At which biaxial strain in the (10-10) plane does the volume per atom of AlInSbP (P3m1) reach 27.963 Å³, give or take 0.040 Å³? Calculations with PBE in the unnamed code can answer that. Runs are possible at -2.4, -1.6, -0.8 and 0 %, and at no other settings.

The first run, at −1.6 %, gives 27.405 Å³. Physics gives a clear hint here, since stretching a crystal usually gives it more volume. As the value so far is too low, the next step is 0 %, which yields 27.946 Å³. This meets the target of 27.963 Å³ within the tolerance, so no further runs are needed. In all, the search took two runs.